Our question is this: which biaxial strain in the (0001) plane brings the in-plane stress of W2TeSe3 (P3m1) to -3.78 GPa, to within 0.70 GPa? To find out, we run calculations with LDA in VASP 6.6.1. One practical point before we go on: calculations can be done only at -3, -1.5, +1.5 and +3 %.

Our first run is at -3 %. It gives -7.60 GPa.

So far the value is too low. Here some physics helps: more stretching needs more tensile stress. Following that, we try -1.5 % and get -3.56 GPa. This falls within the tolerance, so the search is finished.